Tuning the density of PaIr3 (Cu3Au type) by biaxial strain in the (001) plane

For PaIr3 (Cu3Au type), we want the biaxial strain in the (001) plane at which its density equals 20.445 g/cm³ within 0.050 g/cm³. Runs with r2SCAN in VASP 6.6.1 settle this. The settings available for the runs were -2.4, -1.2, 0, +1.2 and +2.4 %, and no others.

We start at +2.4 %, which gives 19.399 g/cm³. The value so far is too low. Since stretching a crystal usually lowers its density, the next setting should lie on the side that corrects this, so we try +1.2 %, which gives 19.652 g/cm³. Drawing a straight line through the last two results, we expect the target at about -2.6 %. The nearest setting we can use is -2.4 %. It gives 20.467 g/cm³. Since the result now agrees with the target within the tolerance, no further runs are needed.